## Screening films with (10-10) faces for a chosen surface energy

Among 15 films with (10-10) faces, find one with a surface energy of 0.829 J/m² (tolerance 0.090 J/m²). Calculations: PBE in VASP 6.6.1, one candidate per run.

The mean nearest-neighbour distance of every candidate is already known from previous calculations:

| candidate | crystal structure | film | mean nearest-neighbour distance (Å) |
|---|---|---|---|
| MgZrN2(10-10) | R-3m | 3.7 Å | 2.0204 |
| NiRu(10-10) | R-3m | 6.1 Å | 2.5048 |
| Co(10-10) | hcp | 13.0 Å | 2.4500 |
| TiCuSb(10-10) | P6_3/mmc | 7.8 Å | 2.6657 |
| CoPt(10-10) | R-3m | 6.2 Å | 2.5055 |
| TiMoN2(10-10) | P-3m1 | 7.4 Å | 2.0831 |
| CrTe(10-10) | NiAs type | 14.3 Å | 2.8369 |
| TiSiC2(10-10) | P6_3mc | 13.8 Å | 1.8968 |
| TiS(10-10) | NiAs type | 5.6 Å | 2.4252 |
| Hf2TiN3(10-10) | P-3m1 | 8.2 Å | 2.0858 |
| NiTe2(10-10) | CdI2 type | 6.7 Å | 2.5250 |
| Sc2InN3(10-10) | P-3m1 | 5.6 Å | 2.0458 |
| AlN(10-10) | wurtzite | 8.1 Å | 1.8303 |
| Mg5Ge(10-10) | R32 | 6.3 Å | 2.8137 |
| Ag(10-10) | P6_3/mmc | 10.2 Å | 2.8948 |

For films with (10-10) faces, previous calculations show mean nearest-neighbour distance and surface energy mostly moving in opposite directions: a larger mean nearest-neighbour distance, a lower surface energy. The choice follows from that. First up: TiSiC2(10-10), giving 1.700 J/m². Too high. A larger mean nearest-neighbour distance should help, so TiS(10-10) (2.4252 Å) comes next and yields 0.875 J/m². So this one matches 0.829 J/m², and the search ends here.